Share of Ta replaced by Nb needed for the target density of TiTaC2 (P2/m)

Using PBEsol in Quantum ESPRESSO 7.5, we search for the share of Ta replaced by Nb at which the density of TiTaC2 (P2/m) equals 7.7 g/cm³ within 0.2 g/cm³. Runs are possible only at 0, 33.3, 66.7 and 100 %.

The first result, at 33.3 %, is 8.9 g/cm³. The value is too high. With one run the direction is unknown, so we try 100 %, which gives 6.5 g/cm³. A linear estimate from the last two runs puts the target near 67 %. We run at 66.7 %, the closest available setting, and get 7.7 g/cm³. This is close enough to the target, and the search ends after three runs.